### Tuning the band gap of Ga2SeS (single layer) by share of Se replaced by Te

At which share of Se replaced by Te does the band gap of Ga2SeS (single layer) come to 2.61 eV? The answer is found by calculations with r2SCAN in VASP 6.6.1. A deviation of up to 0.03 eV is accepted. The available settings are limited to 0, 25, 50, 75 and 100 %.

The search starts at 75 %. The result is 2.11 eV. Since the value is too low, the setting has to change. Which way to change it is unknown after one run. The run at 50 % gives 2.26 eV. The change moved the value toward the target without reaching it. The next run continues in the same direction, at 25 %. It gives 2.42 eV. The value approached the target but did not reach it. The setting is moved further, to 0 %. There the value is 2.59 eV. This meets the tolerance. The workflow ends the search.